## Finding the biaxial strain in the (001) plane that gives Si2GeN4 (Pm) a target density

Task: find the biaxial strain in the (001) plane at which the density of Si2GeN4 (Pm) reaches 3.671 g/cm³, within 0.006 g/cm³. Each run calculates the density with GFN1-xTB in tblite 0.8.0. Calculations can be run at 0, +1, +2 and +3 % and at no other settings.

A first run at 0 % yields 3.711 g/cm³.

It is known that stretching a crystal usually lowers its density. As the value so far is too high, +1 % is chosen next and yields 3.668 g/cm³.

The result lies within the tolerance of the target, and the search stops after two runs.